For MgZnO2 (Pmn2_1), the biaxial strain in the (001) plane is sought at which the mean nearest-neighbour distance equals 2.0074 Å, with a tolerance of 0.0020 Å. The values are obtained from calculations with PBE in SIESTA. Calculations can be performed only at the following settings: -2, -1, 0, +1 and +2 %.

At 0 %, the first run produces a value of 1.9979 Å. The result so far is too low. The relation that stretching a crystal usually moves its atoms apart determines the side on which the search continues, and the calculation at +1 % yields 2.0063 Å. The target is thereby reached within the tolerance, and the search closes after two runs.